# Tuning the in-plane stress of ZrN (rock salt) by biaxial strain in the (001) plane

This search finds the biaxial strain in the (001) plane that brings the in-plane stress of ZrN (rock salt) to 15.201 GPa, with a tolerance of 2.000 GPa. All runs were done with SCAN in VASP. Keep in mind that the calculations are available at -3, -1.5, +1.5 and +3 % and at no other settings.

Run 1 is at -3 % and yields -22.735 GPa. The current value is too low, and more stretching needs more tensile stress. This points to -1.5 % as the next setting. The run gives -10.045 GPa. The last two runs suggest, by a straight line, a setting of about +1.5 %. At +1.5 %, the closest available, the result is 8.753 GPa. Fitting a straight line to the last two runs gives about +2.5 %. The nearest available setting, +3 %, yields 15.469 GPa. This is acceptably close to the target of 15.201 GPa, so the search is complete.